At which strain along [1-100] under uniaxial stress does the volume per atom of W3Mo5N8 (P-3m1) reach 10.04 Å³, within 0.01 Å³? Calculations with r2SCAN in VASP 6.6.1 answer this. Only the values -3, -2, -1 and 0 % can be sampled in the calculations.

We start at 0 %. The result is 10.09 Å³. The last value was too high. It is known that stretching a crystal usually gives it more volume. This points to −2 % as the next setting. The run gave 9.99 Å³. A linear estimate from the last two runs puts the target near −1.0 %. The closest setting is −1 %. It gives 10.04 Å³. This is within the tolerance of the target. The search ends here.